The question considered here is which biaxial strain in the (010) plane brings the density of Hf3NiSi4 (Pm) to 8.823 g/cm³, to within 0.010 g/cm³. It is answered by calculations in CP2K with PBE. Runs were possible at 0, +0.75, +1.5 and +2.25 % only, and the discussion below is confined to these settings.

A first run is made at 0 %, yielding 8.959 g/cm³.

At +1.5 %, the calculation gives 8.830 g/cm³. This setting was selected because the preceding value was too high and because stretching a crystal usually lowers its density. This lies within the tolerance, and the search therefore ends after two runs.